### Target effective electron mass: a search through crystals that contain zinc

Of 10 crystals that contain zinc, one was sought with an effective electron mass of 0.30 mₑ, within 0.01 mₑ. The effective electron mass was calculated candidate by candidate, using PBEsol+D3 in SIESTA. The crystal structures had been relaxed with PBE before these calculations. Known from previous calculations, the minimum direct gap of the candidates was as follows.

```json
[
  {"candidate": "Zn6SeS5 (P3m1)", "minimum direct gap (eV)": 1.62},
  {"candidate": "Zn5Te2S3 (R3m)", "minimum direct gap (eV)": 0.35},
  {"candidate": "Zn5CdS6 (P3m1)", "minimum direct gap (eV)": 1.58},
  {"candidate": "ZnCdTeSe (Pm)", "minimum direct gap (eV)": 0.60},
  {"candidate": "MgZnGeO4 (I2_12_12_1)", "minimum direct gap (eV)": 2.40},
  {"candidate": "Mg4Zn3O7 (R3m)", "minimum direct gap (eV)": 2.26},
  {"candidate": "Zn4SiGeO8 (I-4)", "minimum direct gap (eV)": 2.31},
  {"candidate": "MgZn3Cd2O6 (C222)", "minimum direct gap (eV)": 0.57},
  {"candidate": "MgZn4SeS4 (R3m)", "minimum direct gap (eV)": 1.78},
  {"candidate": "Mg2ZnCdO4 (P3m1)", "minimum direct gap (eV)": 0.72}
]
```

For crystals that contain zinc, earlier results showed minimum direct gap and effective electron mass rising together: where the minimum direct gap was larger, the effective electron mass was mostly larger as well. The candidates were chosen accordingly.

The search began with MgZn4SeS4. Result: 0.17 mₑ. Since the value was too low, the next candidate needed a larger minimum direct gap. MgZnGeO4, at 2.40 eV, was run and gave 0.30 mₑ. That matched the target of 0.30 mₑ within the tolerance, and the search among crystals stopped here.